Search among crystals of space group Imm2 for a prescribed minimum direct gap

Which of 13 crystals of space group Imm2 has a minimum direct gap of 0.8 eV within 0.1 eV? To answer this, the minimum direct gap was calculated candidate by candidate using rSCAN in VASP. Values of the mean nearest-neighbour distance from earlier calculations are collected below for all candidates.

```
candidate   mean nearest-neighbour distance (Å)
Ga7As2P3N2                                 2.24
P3N5                                       1.66
AlGa2N3                                    1.91
AlGa2As3                                   2.45
ScAlInN3                                   2.13
AlGa2Sb3                                   2.66
Zn5TeSeS3                                  2.40
YAlInN3                                    2.17
SiGe                                       2.39
BaSrZr2O6                                  2.20
Al2GaSbP2                                  2.43
Al2GaAsP2                                  2.39
AlGa2P3                                    2.36
```

Within crystals of space group Imm2, earlier results link a larger mean nearest-neighbour distance to a smaller minimum direct gap in most cases. The candidates were chosen on this basis. The first candidate is Al2GaAsP2, with a minimum direct gap of 2.0 eV. This is above the target, so a crystal with a larger mean nearest-neighbour distance was chosen next: AlGa2Sb3, whose mean nearest-neighbour distance is 2.66 Å. It gives 0.8 eV. With this result within the tolerance, the search is complete. It required two runs.